This page records a search among 13 crystals that contain phosphorus for a Debye temperature of 276.8 K, within 10.0 K. Each candidate is calculated in turn with PBE in VASP.

Values of volume per atom, known for each candidate from previous calculations, are summarised in the following table.

| candidate | structure | volume per atom (Å³) |
|---|---|---|
| AlBP2 | P-4m2 | 16.015 |
| AgPO3 | Fd-3m | 9.998 |
| Be6BiAsP2 | Fmm2 | 15.132 |
| Al4GaAsP4 | Cm | 21.376 |
| Al4SbAsP2 | R3m | 23.669 |
| K5Ca2P3 | I4/mmm | 31.886 |
| Ba2Li2AsP | Pmm2 | 26.607 |
| Al6As3PN2 | P31m | 17.913 |
| Al4SbP3 | Amm2 | 22.979 |
| K2NaAlP2 | Ibam | 25.763 |
| Al4SbAsP2 | Pmm2 | 23.607 |
| Al3SbP2 | P3m1 | 23.714 |
| Al4As3P | I-42m | 22.834 |

Among crystals that contain phosphorus, a larger volume per atom has mostly been found together with a lower Debye temperature in earlier results. The choice of the next candidate was guided by this.

For Al3SbP2, the first candidate, a Debye temperature of 408.5 K is calculated. With the result above the target, K5Ca2P3 is calculated next, as its volume per atom of 31.886 Å³ is larger. This yields 281.2 K. This crystal is therefore the one that was sought, and the search ends after two runs.